## Matching a wanted band gap within a set of crystals of space group Fm-3m

The question is which of 12 crystals of space group Fm-3m has a band gap of 1.40 eV, within 0.10 eV. We calculate the band gap one candidate at a time, with LDA in SIESTA.

Before choosing, we list the mean nearest-neighbour distance of each candidate, which earlier calculations have already provided.

| candidate | mean nearest-neighbour distance (Å) |
|---|---|
| FeW3 | 2.6502 |
| TaPb2BiO6 | 2.1944 |
| Ba2LiBrO6 | 2.0572 |
| Sr2VInO6 | 2.0625 |
| Nb3Ru | 2.7506 |
| Ba2ZrTaO6 | 2.1891 |
| NbAg3 | 2.7717 |
| Ba2YNbO6 | 2.1944 |
| Sr2ZrPdO6 | 2.1248 |
| Ba2ZnWO6 | 2.1211 |
| TiIr7 | 2.6949 |
| Rb2TaNbO6 | 2.1606 |

Among crystals of space group Fm-3m, a larger mean nearest-neighbour distance has mostly gone with a smaller band gap in earlier results. We use this to decide which candidate to try.

We start with Ba2ZnWO6, which gives 2.95 eV.

The result exceeds the target. Next comes FeW3, with a larger mean nearest-neighbour distance of 2.6502 Å, and it gives 0.00 eV.

That is too low, so we turn to a crystal with a smaller mean nearest-neighbour distance: TaPb2BiO6, whose mean nearest-neighbour distance is 2.1944 Å. It gives 0.52 eV.

The result falls short of the target. Next comes Sr2ZrPdO6, with a smaller mean nearest-neighbour distance of 2.1248 Å, and it gives 1.40 eV.

The search is complete after four runs, since this crystal meets the requirement.